For Zr3HfN4 (P-6m2), the biaxial strain in the (0001) plane is sought at which the volume per atom comes to 11.6 Å³ within 0.1 Å³. The runs use PET-OMat-S in UPET 0.3.1. Calculations are available only at the following settings: -2.25, -1.5, -0.75 and 0 %.

Starting at 0 %, the value comes out as 12.0 Å³. The result is too high, and because stretching a crystal usually gives it more volume, the next setting is -1.5 %. It yields 11.8 Å³. The last step fell short of the target, so the search continues to -2.25 %, which gives 11.6 Å³. The target of 11.6 Å³ is thus met within the tolerance, and the search stops here.

The complete sequence of runs is summarised below.

| strain (%) | volume per atom (Å³) |
|---|---|
| 0 | 12.0 |
| -1.5 | 11.8 |
| -2.25 | 11.6 |